Target: a transverse strain of 0.252 % for NbAl3 (I4/mmm), within 0.020 %. To get there, the strain along [110] under uniaxial stress is changed and each run is calculated in the unnamed plane-wave code with PBEsol. We can set up runs at -2, -1, +1 and +2 % and at no other setting.

The first setting tried is +2 %, which gives -0.244 %. A crystal that is stretched in one direction usually shrinks across it. With the value too low, that points to +1 % as the next setting. Result: -0.122 %. Drawing a straight line through the two latest results points to roughly -2.1 %. At -2 %, the nearest setting, the value is 0.246 %. This meets the target of 0.252 %. Search ends.